Finding the pressure at which TiSn3Se6S2 (P3m1) reaches a target mean nearest-neighbour distance

For TiSn3Se6S2 (P3m1), a mean nearest-neighbour distance of 2.617 Å is wanted, within 0.002 Å. The pressure that gives it is found from PET-MAD-S 1.6+D3(BJ) calculations in UPET. No settings other than 0, 1.5, 3 and 4.5 GPa can be used for the runs.

The starting point is 0 GPa. There, 2.628 Å is found. The present value is too high. The side to search is set by a known relation: pressure usually brings the atoms closer together. Accordingly 3 GPa is used. It yields 2.607 Å. The last two runs are joined by a straight line. It meets the target at about 1.6 GPa. At 1.5 GPa, the nearest setting, 2.617 Å is found. This is within the tolerance, and the search ends.